Finding the pressure that gives Zr2CS (P6_3/mmc) the wanted lattice parameter a

This search looks for the pressure at which the lattice parameter a of Zr2CS (P6_3/mmc) hits 3.3958 Å to within 0.0020 Å, using MACE-MPA-0 as implemented in MACE. The setup allows runs at 0, 2.5, 5 and 7.5 GPa and at nothing in between.

Starting point: 7.5 GPa, which gives 3.3834 Å. The value so far is too low. Since pressure usually shortens the lattice parameters, the next setting to try is 2.5 GPa, which gives 3.4108 Å.

A linear estimate from the last two runs points to about 5.2 GPa. We run at the closest available setting, 5 GPa, and get 3.3965 Å. That meets the target of 3.3958 Å within the tolerance, so no further runs are needed.